At which biaxial strain in the (0001) plane does the strain normal to the plane of Ti (hcp) reach -0.44 %, within 0.09 %? Calculations with PBEsol in CP2K answer this. Runs can be made at -1, -0.5, +0.5 and +1 % only.

A first calculation at -1 % yields 0.91 %. The last result was too high. In general, a crystal that is stretched in a plane usually gets thinner across it. This led to +0.5 % as the next setting, with a result of -0.43 %. This is within the tolerance, and the search ended.